Finding a target maximum atomic spin moment among crystals of space group Cmcm

Among 14 crystals of space group Cmcm, we look for one with a maximum atomic spin moment of 3.35 μB, within 0.10 μB. We calculate candidates one by one with PBE in the unnamed plane-wave code. Earlier calculations give the mean nearest-neighbour distance of each candidate:

```
candidate  mean nearest-neighbour distance (Å)
Na2FeO4                                 1.8585
Mn4O5                                   2.0126
FePd6Pt                                 2.7386
FeAgO2                                  2.0424
CoSO4                                   1.5786
RbKNiO2                                 2.1480
MnB                                     1.9872
NaFeF3                                  2.1397
NiAgO2                                  1.9862
CuSeO4                                  1.7222
FeB                                     1.9710
Fe2NiB3                                 1.9640
FeNi6Pt                                 2.5083
Fe2PtB3                                 1.9954
```

Earlier results for crystals of space group Cmcm show that those with a larger mean nearest-neighbour distance mostly have a larger maximum atomic spin moment. We use this to guide the choice. For CuSeO4, our first candidate, the maximum atomic spin moment is 0.64 μB. We need a higher value, so we choose RbKNiO2, with a larger mean nearest-neighbour distance of 2.1480 Å. Its result is 1.18 μB. The result falls short, so we pick FePd6Pt, whose mean nearest-neighbour distance is larger at 2.7386 Å. We obtain 3.39 μB. With this crystal the search is complete after three runs, since it is the one we are looking for.